WSi2 (I4/mmm): setting the in-plane stress by means of the biaxial strain in the (001) plane

Which biaxial strain in the (001) plane brings the in-plane stress of WSi2 (I4/mmm) to -5.8 GPa, within 0.6 GPa, was established by successive LDA calculations with SIESTA. Only the settings -1, -0.5, +0.5 and +1 % can be examined, as the runs are restricted to these values.

The search begins at -0.5 %, where the value is -2.8 GPa. It is known that more stretching needs more tensile stress. As the result so far was too high, the search continued with -1 %, yielding -5.7 GPa. This lies within the tolerance, and the search ended there.